Search among crystals that contain silver for a target Young's modulus

Runs with PET-OMAD-S in UPET 0.3.1 are used to find a crystal with a Young's modulus of 255 GPa, within 7 GPa. There are 11 crystals that contain silver to choose from, and they are calculated one at a time.

Earlier calculations give the volume per atom for every candidate. They are listed below.

| candidate | volume per atom (Å³) |
|---|---|
| AgIrRu2 (Pmm2) | 14.249 |
| Al3Ag (P4/mmm) | 16.138 |
| AlAg8 (I4/mmm) | 16.430 |
| Zn3CuAg (P3m1) | 15.317 |
| Ga4Ag3 (I4/mmm) | 16.996 |
| CdCu2Ag (P4/mmm) | 14.677 |
| ScAlCuAgS4 (I-4) | 20.358 |
| Na2Ag3Cl5 (C2/m) | 20.826 |
| Cu2AgSn2 (C2/m) | 17.535 |
| Ag3As (P6_3/mmc) | 18.180 |
| AgMo3 (Cu3Au type) | 15.366 |

The choice of candidates is guided by earlier results. For crystals that contain silver, those with a larger volume per atom mostly have a lower Young's modulus. The first candidate is Ga4Ag3. Its Young's modulus comes out as 21 GPa. The result is too low. So the search turns to a smaller volume per atom. The choice is AgIrRu2, at 14.249 Å³. Its result is 257 GPa. This is within the tolerance. This crystal is the one sought.